In this exercise, the electron affinity of 12 films with (110) faces is calculated candidate by candidate with PBE0@PBE in GPAW 26.7.0, until one is found at 1.311 eV within 0.100 eV. Before these calculations, the structures were relaxed with a different method, r2SCAN.

The band gap of each candidate is known from earlier calculations and is listed in the following table.

| candidate | crystal structure | film | band gap (eV) |
|---|---|---|---|
| RbBr(110) | rock salt | 12.4 Å | 5.583 |
| Cd2Sn3O8(110) | C2/m | 10.9 Å | 3.341 |
| AgGaS2(110) | I-42d | 14.0 Å | 3.418 |
| H4BrN(110) | P-43m | 11.2 Å | 5.681 |
| Li3ICl2(110) | I4/mmm | 5.5 Å | 6.803 |
| LaSO(110) | Cmce | 10.9 Å | 3.633 |
| SnC(110) | zinc blende | 3.6 Å, H-capped | 4.568 |
| SiC(110) | zinc blende | 7.7 Å, H-capped | 3.681 |
| MgTe(110) | rock salt | 8.4 Å | 2.270 |
| ZrGeTe4(110) | Cmc2_1 | 3.9 Å | 2.806 |
| ZnS(110) | zinc blende | 7.6 Å | 4.373 |
| Rb2Se(110) | antifluorite | 11.5 Å | 3.094 |

The choice is guided by a tendency seen in earlier results for films with (110) faces: a larger band gap mostly goes with a smaller electron affinity.

The first calculation, for RbBr(110), yields an electron affinity of 1.124 eV. The value lies below the target, which points to a crystal with a smaller band gap. For SnC(110), with 4.568 eV, the result is 1.300 eV. The value is within the tolerance of the target, and this crystal is the one sought.